Calculations with PET-MAD-S 1.6, run in UPET, are used to locate the strain along [1-100] under uniaxial stress at which the volume per atom of CuAuSn2 (P-3m1) comes to 20.80 Å³, with a tolerance of 0.02 Å³. Calculations are available at -3, -1.5, 0, +1.5 and +3 % and at no other settings.

We begin at 0 %, where the calculation yields 20.72 Å³. It is known that stretching a crystal usually gives it more volume. Given a value that is too low, the search turns to +3 %, where the result is 20.87 Å³. Drawing a straight line through the two latest points, one expects the target at roughly +1.6 %. At +1.5 %, the nearest setting available, the calculation gives 20.79 Å³. Here the result agrees with the target of 20.80 Å³ to within the tolerance, and the search closes after three runs.